**Volume per atom of CdPb3Te3Se (Pmmm) as a function of strain along [010] under uniaxial stress**

We look for the strain along [010] under uniaxial stress that brings the volume per atom of CdPb3Te3Se (Pmmm) to 29.700 Å³. A deviation of 0.050 Å³ is allowed. The method is PBEsol, in GPAW. Runs are possible only at -3.6, -2.4, -1.2 and 0 %.

The calculation at 0 % comes first. It gives 30.346 Å³.

The value so far is too high. We know that stretching a crystal usually gives it more volume. So the next setting is -2.4 %. It gives 29.710 Å³. That is close enough. The search took two runs.